Calculations with PBE in VASP 6.6.1 are used to find the share of Ti replaced by Sn at which the lattice parameter c of HfTi3O8 (P3m1) comes to 10.19 Å, within 0.02 Å. The runs are limited to 0, 33.3, 66.7 and 100 %, and no other settings can be calculated.

A first run was made at 100 %, giving 10.33 Å.

Since the first run, at an extreme setting, gave a value that was too high, the settings on one side only are left. The next run is made with 66.7 %, giving 10.20 Å.

This agrees with the target of 10.19 Å within the tolerance. The search is therefore completed, after two runs.